### A target minimum direct gap among crystals that contain magnesium

Here the search runs over 11 crystals that contain magnesium. The aim is a minimum direct gap of 1.7 eV, within 0.2 eV, and each candidate is calculated separately with HSE06 in VASP 6.6.1. A word on the structures: they were relaxed with PBEsol before the calculations reported here.

The table below gives the mean atomic mass of each candidate, which is known beforehand.

| candidate | mean atomic mass (u) |
|---|---|
| MgHgS2 (P-4m2) | 72 |
| Mg3ZnO4 (R-3m) | 25 |
| Mg2SiSnN4 (I-4) | 31 |
| MgScTe2I (I-4m2) | 90 |
| MgZn2Te3 (P3m1) | 90 |
| Rb2MgC2O6 (R-3m) | 29 |
| MgZn3TeS3 (P3m1) | 56 |
| Mg4Se3S (P-43m) | 46 |
| LiMgN (half-Heusler) | 15 |
| Mg2TiSnO6 (P4/mmm) | 31 |
| MgHg2SeS2 (I-4m2) | 95 |

Earlier results for crystals that contain magnesium show that those with a higher mean atomic mass mostly have a smaller minimum direct gap. This guides the choice of the next candidate. First we calculate Mg2TiSnO6, which gives 3.6 eV. The result lies above the target. We therefore turn to a crystal with a higher mean atomic mass, namely MgHgS2 (72 u), and obtain 2.2 eV. This is too high, so the next candidate should have a higher mean atomic mass: MgScTe2I, with a mean atomic mass of 90 u. It gives 1.7 eV. Since the result is within the tolerance, the search has found its crystal.